## Finding the pressure that gives Ti4CrN5 (R-3m) a chosen maximum atomic spin moment

We want the pressure at which Ti4CrN5 (R-3m) has a maximum atomic spin moment of 2.200 μB, give or take 0.006 μB, and find it with PBE in VASP. We can run calculations at 0, 3, 6 and 12 GPa and at no other settings.

Starting at 0 GPa, the result is 2.266 μB. The first setting tried sits at the edge of the range, and the result was too high. Only settings on one side are left to try. 6 GPa comes next and yields 2.201 μB. The result lies within the tolerance, which ends the search after two runs.